# A search among crystals that contain gallium for a crystal with a given minimum direct gap

This protocol describes a search through 14 crystals that contain gallium for a minimum direct gap of 3.719 eV, within 0.100 eV. The candidates are calculated one by one with GPAW at the PBE0@PBE level. Before these calculations, all structures were relaxed with PBEsol. The table below lists the mean atomic mass of each candidate, which is already known.

```
candidate          mean atomic mass (u)
Al4GaInN6 (P3m1)                  31.38
AlGaIn2S6 (P1)                    51.87
Al4GaInSb6 (P3m1)                 85.25
Ga2S3 (R-3c)                      47.13
BaGa2As2 (P2_1/c)                 85.32
GaInBi2O6 (P-6m2)                 69.85
Y2GaInO6 (P-6m2)                  45.83
Al2GaAsP2 (Imm2)                  43.43
AlGaIn2O6 (P-6m2)                 42.23
AlGa2Sb3 (I-4m2)                  88.62
AlGaIn2O6 (Imm2)                  42.23
YGaN2 (R-3m)                      46.66
YGa5N6 (Cm)                       43.46
AlGaO3 (R-3)                      28.94
```

For crystals that contain gallium, earlier results indicate that the minimum direct gap is mostly smaller when the mean atomic mass is higher. The next candidate is chosen with this in mind. Run 1: AlGa2Sb3, which gives 1.566 eV. Too low. The next candidate should have a lower mean atomic mass, so we take AlGaIn2S6, whose mean atomic mass is 51.87 u. Result: 3.262 eV. We are below the target and go to a lower mean atomic mass: the calculation for YGaN2, with a mean atomic mass of 46.66 u, yields 3.717 eV. This value matches the target of 3.719 eV, so the crystal is the one sought, and we stop here.